We go through 10 crystals of space group Pm-3m that contain sulfur one at a time, computing the maximum zone-centre phonon frequency without LO shift with PBE in VASP 6.6.1, until one lands within 7 cm⁻¹ of 277 cm⁻¹.

Earlier calculations give the volume per atom for each candidate, listed in the table below.

```
candidate  volume per atom (Å³)
Na8SeS3                  24.399
Mg3CdS4                  18.719
Mg3ZnS4                  17.530
Mg3PbS4                  20.691
Mg4Se3S                  20.102
Pb4Se3S                  29.399
K8SeS3                   35.696
Pb4SeS3                  27.933
Ag8SeS3                  20.689
Zn4Se3S                  18.696
```

Earlier results for crystals of space group Pm-3m that contain sulfur show that those with a larger volume per atom mostly have a lower maximum zone-centre phonon frequency without LO shift. This guides the choice of candidates.

We start with Pb4Se3S and get 88 cm⁻¹. We need a higher value and turn to Mg3ZnS4, with a smaller volume per atom of 17.530 Å³. It returns 299 cm⁻¹. Linear estimate: a volume per atom of about 18.768 Å³. Nearest remaining candidate: Mg3CdS4 (18.719 Å³). Result: 279 cm⁻¹. This crystal is the one the search looks for, so it stops here.